The aim was to find which of 10 crystals of space group R-3m had a volume per atom of 12.3 Å³, within 0.7 Å³. The volume per atom was calculated for one candidate at a time with PBEsol in Quantum ESPRESSO.

For all candidates the mean atomic mass was known in advance:

| candidate | mean atomic mass (u) |
|---|---|
| ZnCu | 64.5 |
| Li2VMn3O8 | 25.5 |
| RbTaN2 | 73.6 |
| Ba2CuIO2 | 82.9 |
| Nb4C3 | 58.2 |
| SiSn | 73.4 |
| Nb4CN3 | 53.2 |
| Ca2AsI | 70.5 |
| Ag3Au | 130.1 |
| Ta3WC4 | 96.8 |

For crystals of space group R-3m, a higher mean atomic mass had mostly gone with a larger volume per atom in earlier results, and this was used to decide which candidate to try.

1. The search began with SiSn, which gave 26.6 Å³.
2. Too high, so the search moved to a lower mean atomic mass, choosing Li2VMn3O8 at 25.5 u. It gave 9.5 Å³.
3. The result was too low. Next came Nb4CN3, with a higher mean atomic mass of 53.2 u, which gave 10.7 Å³.
4. The value was below the target. A higher mean atomic mass was needed, and ZnCu, at 64.5 u, gave 12.3 Å³.

Its result matched 12.3 Å³ within the tolerance, which made it the crystal looked for.